The question in this part is which of 12 crystals that contain cobalt has a net spin moment per atom of 1.102 μB, within 0.040 μB, where the net spin moment per atom is calculated for one candidate at a time with PBE+rVV10L in VASP 6.6.1. The crystal structures used here had already been relaxed with PBEsol before these calculations were carried out. The table below gives the density of states near the Fermi level for each candidate, taken from earlier calculations.

| candidate | structure | DOS within 0.2 eV of the Fermi level (states/eV per atom) |
|---|---|---|
| In2Co3Pd3Sn2 | Pmm2 | 0.85 |
| CoPd | WC type | 1.02 |
| Co2Rh | P-3m1 | 1.05 |
| K3CoF6 | Fm-3m | 0.75 |
| CoRh | R-3m | 1.50 |
| FeCo | Cmmm | 0.86 |
| FeCo3Ni3Ge | P4mm | 0.91 |
| In2Co3Pd3Bi2 | Pmm2 | 0.73 |
| In2Co3Pd3Sb2 | Pmm2 | 0.74 |
| MnCo6Pt | P4/mmm | 1.58 |
| Ta2CoRu | P4/mmm | 0.99 |
| Co2Ni2PdPt | P3m1 | 1.18 |

Earlier results for crystals that contain cobalt show that those with a higher density of states near the Fermi level mostly also have a larger net spin moment per atom, and this trend was used to guide the choice of candidates.

I started with In2Co3Pd3Sb2, and its net spin moment per atom comes out as 0.245 μB.

This is too low, so the next candidate should have a higher density of states near the Fermi level: Co2Ni2PdPt, with a density of states near the Fermi level of 1.18 states/eV per atom, which gives 0.911 μB.

Since the result is too low, I chose a crystal with a higher density of states near the Fermi level next, namely CoRh (1.50 states/eV per atom), and it gives 1.119 μB.

As this falls within the allowed deviation from 1.102 μB, this crystal is the one that was sought, and the search stopped here.